Among 14 crystals of space group Pmn2_1 that contain selenium, we search for one with a band gap of 1.08 eV within 0.06 eV. Candidates are computed one by one using HSE06@PBE in GPAW. Before the present calculations, each structure was relaxed with PBEsol. Known values of mean atomic mass for all candidates are given in the following table.

| candidate | mean atomic mass (u) |
|---|---|
| MgCdSe2 | 73.66 |
| Sn2SeS | 87.11 |
| Zn2SeS | 60.45 |
| Zn2TeSe | 84.33 |
| Cd2SeS | 83.96 |
| LiBiTeSe | 105.62 |
| CdPbSe2 | 119.39 |
| OsSnSe | 129.30 |
| MgZnSe2 | 61.91 |
| Ba2CdHgSe4 | 112.94 |
| LiGaSeS | 46.92 |
| Al2SeS | 41.25 |
| CdSe4S | 76.73 |
| GaInSe2 | 85.62 |

Guided by earlier results for crystals of space group Pmn2_1 that contain selenium, in which a higher mean atomic mass mostly accompanies a smaller band gap, the search picks candidates accordingly.

The first candidate, LiGaSeS, gives a band gap of 1.67 eV.

Next is MgCdSe2, whose mean atomic mass of 73.66 u is higher. Its result is 2.27 eV.

With MgCdSe2, the rule of thumb based on mean atomic mass fails, and the result moves away from the target. The search continues. Since the value is too high, CdPbSe2 is tried next, having a higher mean atomic mass of 119.39 u. It yields 1.10 eV.

This identifies the crystal sought, which concludes the search.